## AlGa2InAs4 (R3m): mean nearest-neighbour distance against strain along [0001] under uniaxial stress

At which strain along [0001] under uniaxial stress does the mean nearest-neighbour distance of AlGa2InAs4 (R3m) reach 2.4451 Å, to within 0.0020 Å? Calculations with PET-MAD-S 1.6 in UPET 0.3.1 answer this. The available settings are -3, -2, -1 and 0 %, and no others.

At 0 %, the first calculation gives 2.4746 Å. So far the result is too high. It is known that stretching a crystal usually moves its atoms apart. The search therefore moves to -2 %, which gives 2.4537 Å. The last two runs, joined by a straight line, point to about -2.8 %. The run is made at -3 %, the nearest setting, and gives 2.4441 Å. The result is within the tolerance. The search is complete after three runs.